The pressure at which VB2 (P6/mmm) attains a prescribed elastic constant C33

We search for the pressure that gives VB2 (P6/mmm) an elastic constant C33 of 470 GPa within 2 GPa. The elastic constant C33 is calculated with PET-OMAD-S in UPET. Only the settings 0, 5, 10 and 15 GPa are available for calculation.

A first calculation at 15 GPa gives 510 GPa. A value that is too high at the end of the range leaves only one direction open. This was the case for the first run. The next run used 5 GPa. The calculation gave 469 GPa. This run at 5 GPa gives 469 GPa, which meets the target of 470 GPa. The search took two runs.